For In3Ni2Cu3Pd4 (P3m1), the pressure yielding a density of 9.960 g/cm³ to within 0.040 g/cm³ is sought. PET-OMat-S calculations with UPET are used for this purpose. Calculations were restricted to 0, 3, 6 and 9 GPa.

An initial run at 3 GPa yields 10.096 g/cm³.

The current value was too high. Given that pressure raises the density, a run at 0 GPa was carried out, and 9.882 g/cm³ was found.

No setting meets the tolerance. The neighbouring settings 0 GPa and 3 GPa give results either side of the target of 9.960 g/cm³, but neither lies close enough. The nearer is 0 GPa, with 9.882 g/cm³, and a straight line between the two results reaches 9.960 g/cm³ at about 1.1 GPa.